This section looks for one among 10 crystals that contain niobium with a density of states near the Fermi level of 1.11 states/eV per atom, within 0.03 states/eV per atom. Candidates are calculated one at a time with PBEsol in Elk. The crystal structures had been relaxed with r2SCAN before these calculations.

The table lists each candidate with its mean atomic mass, which is already known.

```
candidate            mean atomic mass (u)
ZrNbC2 (R-3m)                          52
NbGe (zinc blende)                     83
HfNbRu2Mo4 (P4/mmm)                   107
HfNbB4 (P6/mmm)                        52
Ti3NbSi4 (Pmmm)                        44
NbMoN2 (P-3m1)                         54
NbS (NiAs type)                        62
NbC (rock salt)                        52
NbW2 (cubic Laves)                    154
NbC (WC type)                          52
```

Earlier work on crystals that contain niobium gives a rule. A higher mean atomic mass mostly means a higher density of states near the Fermi level. The search follows this rule.

1. The first candidate is NbC (rock salt). Its density of states near the Fermi level comes out as 0.37 states/eV per atom.
2. The value is too low. So the search moves to a higher mean atomic mass. The next candidate is HfNbRu2Mo4 (107 u), which gives 1.09 states/eV per atom.

This crystal is the one sought. The search took two runs.